The question in this part is which of 9 crystals of space group R-3m that contain ruthenium has a Drude plasma energy of 6.3 eV, within 0.1 eV, where the Drude plasma energy is calculated for one candidate at a time with PBEsol in VASP 6.6.1. Earlier calculations provide the volume per atom of all the candidates, and these values are collected in the following table.

```
candidate  volume per atom (Å³)
RuMo                      14.36
NiAgRu2                   13.46
NiCuRu2                   12.32
Ru                        13.35
CoNiRu2                   11.98
CoNi2Ru                   11.32
CoRu3                     12.72
IrRu3                     13.54
RhRu3                     13.39
```

Earlier results for crystals of space group R-3m that contain ruthenium show that those with a larger volume per atom mostly also have a higher Drude plasma energy, and this trend was used to guide the choice of candidates. The first calculation was done for RuMo, and the result is 8.7 eV. The value is above the target, so the search moves to a candidate with a smaller volume per atom. This is CoRu3, whose volume per atom is 12.72 Å³, and it gives 8.4 eV. As this is too high, a crystal with a smaller volume per atom was needed, so CoNi2Ru (volume per atom of 11.32 Å³) came next and gave 6.3 eV. Since this result lies within the tolerance, this crystal is the one being looked for, and the search was complete after three runs.